Locating the biaxial strain in the (100) plane at which SrH4O3 (Pmc2_1) attains a target in-plane stress

At what biaxial strain in the (100) plane does SrH4O3 (Pmc2_1) attain an in-plane stress of 0.6 GPa, to within 0.1 GPa? Calculations with PET-OMat-S+D3(BJ) in UPET are used to answer this. Calculations are available only at the following settings: -1.6, -0.8, +0.8 and +1.6 %.

A first calculation is made at -1.6 % and returns -1.2 GPa.

The result up to this point is too low. Given that more stretching needs more tensile stress, the setting +0.8 % is examined next. It gives 0.6 GPa. The result lies within the tolerance, so the search is concluded.